We seek the thickness of a film with (100) faces at which Ga5As2P3 (C2) has a band gap of 1.277 eV, within 0.020 eV. The calculations use r2SCAN in VASP. The search is limited to the settings 4.4, 8.7, 13.1 and 17.5 Å.

The search begins at 4.4 Å. This gives 0.294 eV. An extreme setting was tried first. The value there is too low. Only one direction is left open. Setting 13.1 Å is run next. It yields 1.268 eV. That lies within the tolerance. The search took two runs.